At which strain along [001] under uniaxial stress does the volume per atom of AlSb (zinc blende) reach 29.631 Å³, within 0.020 Å³? Calculations with PBEsol in VASP answer this. Each candidate setting must come from this list: -1.5, 0, +1.5 and +3 %.

The first run, at 0 %, gives 29.337 Å³.

The current value is too low. It is known that stretching a crystal usually gives it more volume, so the search shifts to +1.5 % and finds 29.485 Å³.

A linear estimate places the target around +3.0 %. We take the nearest setting, +3 %, and obtain 29.639 Å³.

The value falls inside the tolerance around the target, which ends the search after three runs.